Sought is a crystal among 13 crystals that contain scandium whose band gap lies within 0.10 eV of 1.37 eV. Calculations use LDA in VASP 6.6.1, one candidate after another. Known formation energies of the candidates, from earlier calculations, are listed below.

```
candidate                  formation energy (eV/atom)
ScCu4Pt (F-43m)                                -0.417
Sc4ZnPt (C2/m)                                 -0.517
KScTi2O6 (Pmm2)                                -3.356
LuSc2BiO6 (P4/mmm)                             -2.885
ScInSi2O7 (C2)                                 -3.094
ScIn3N4 (Cm)                                   -0.627
ScAlO3 (cubic perovskite)                      -3.307
ScAlN2 (Imma)                                  -1.847
Sc2ZrHfIn2Co4 (Amm2)                           -0.417
Sc3AlN4 (Pm-3m)                                -2.027
Ba4Sc2TaNbO12 (I4/mmm)                         -3.514
La2ScFeO6 (P4/mmm)                             -3.256
MgSc2ZnAl2O8 (Imm2)                            -3.310
```

For crystals that contain scandium, earlier results suggest that a higher formation energy mostly comes with a smaller band gap. The candidates are picked with this in mind.

1. For ScAlN2, the first candidate, the calculation gives 0.66 eV.
2. Below the target: a lower formation energy is needed, and LuSc2BiO6, at -2.885 eV/atom, gives 1.29 eV.

This is the crystal that was looked for, so the search ends here.